Searching among crystals that contain zinc for a chosen elastic constant C33

We want a crystal with an elastic constant C33 of 32.7 GPa, to within 6.0 GPa, from a list of 14 crystals that contain zinc. The calculations, with LDA in VASP, go one candidate at a time.

For each of the candidates, the formation energy is known from previous calculations:

| candidate | structure | formation energy (eV/atom) |
|---|---|---|
| Na2MgZn | P6_3/mmc | 0.10 |
| MgZnSn2O6 | R3 | -2.18 |
| Zn3Te2Se | P3m1 | -0.46 |
| Zn5TeSe4 | R3m | -0.59 |
| Zn2CdO3 | P3m1 | -1.50 |
| ZnCdO2 | P3m1 | -1.41 |
| MgZnSe2 | P3m1 | -0.93 |
| Mg3ZnSe4 | P4/mmm | -1.06 |
| MgHf2ZnO6 | R3 | -3.28 |
| MgZn2CdO4 | P-4m2 | -1.89 |
| Zn3CdSe3S | R3m | -0.66 |
| MgZnSi2O6 | R3 | -2.88 |
| Mg2ZnCdO4 | P3m1 | -2.20 |
| MgZnSe2 | R3m | -0.93 |

Previous results for crystals that contain zinc point to a pattern. Those with a higher formation energy tend to have a lower elastic constant C33, and this pattern steers the search.

The calculation for Mg3ZnSe4, the first candidate, gives 138.3 GPa. The result is above the target. Turning to a crystal with a higher formation energy, we pick Na2MgZn (0.10 eV/atom) and get 28.7 GPa. That result lies within the tolerance, which makes this crystal the one being sought. The search ends after two runs.